AlB5N6 (Cm): finding the right pressure for a target density

Looking for the pressure that puts the density of AlB5N6 (Cm) at 3.496 g/cm³ to within 0.020 g/cm³, using GFN1-xTB calculations in tblite. The available settings are limited to 0, 4, 8 and 16 GPa, and the answer must be sought among these.

We started at 0 GPa and got 3.376 g/cm³.

The value so far is too low. Since pressure raises the density, the next run uses 8 GPa, which gives 3.460 g/cm³.

Right direction, not far enough yet. Next is 16 GPa: 3.539 g/cm³.

This search ends without a match. The target, 3.496 g/cm³, lies between the results of the neighbouring settings 8 GPa and 16 GPa, and neither is close enough. 8 GPa comes nearest, giving 3.460 g/cm³. A linear estimate puts 3.496 g/cm³ at roughly 11.6 GPa.

To keep track, the runs just described are listed here in the order they were made.

```
pressure (GPa)  density (g/cm³)
0                         3.376
8                         3.460
16                        3.539
```